### Identification of a crystal with a prescribed minimum direct gap among crystals that contain molybdenum

Calculations with LDA in PySCF are used to find, among 13 crystals that contain molybdenum, a crystal whose minimum direct gap equals 1.416 eV to within 0.020 eV. Only one candidate is calculated at a time. The structures used here were obtained from a previous relaxation with PBE+D3(BJ). Known values of the mean atomic mass are collected for every candidate in the table below.

```
candidate,mean atomic mass (u)
WMoSe2S2 (P3m1),83.64
W2Mo2TeSe7 (Pm),103.33
WMoSeS3 (Pm),75.82
WMo3S8 (Pmm2),60.68
WMoSe4 (P-3m1),99.28
Mo2Se3S (P-3m1),76.81
WMoTe2S2 (P-6m2),99.85
Mo2SeS3 (P2/m),61.18
MoS2 (P6_3/mmc),53.36
WMoSeS3 (P3m1),75.82
Mo2TeS3 (P2_1/m),69.28
Mo4Se7S (P3m1),80.72
WMoTe2S2 (P3m1),99.85
```

Candidates were chosen with reference to earlier results for crystals that contain molybdenum, which show that a higher mean atomic mass mostly goes with a smaller minimum direct gap. The first candidate is WMoTe2S2 (P-6m2), for which a minimum direct gap of 0.437 eV is obtained. With the result below the target, MoS2 is selected next for its lower mean atomic mass of 53.36 u. This yields 1.741 eV. Assuming a linear relation between the last two points, the target corresponds to a mean atomic mass of roughly 64.95 u. Among the candidates left, Mo2SeS3 is closest at 61.18 u, and it yields 1.283 eV. Based on a straight line through the last two values, the target lies at a mean atomic mass of approximately 58.91 u. The closest candidate not yet calculated is WMo3S8, at 60.68 u, and its result is 1.425 eV. This is within the tolerance of the target, 1.416 eV, and this crystal is therefore identified as the one sought. The search ended after four runs.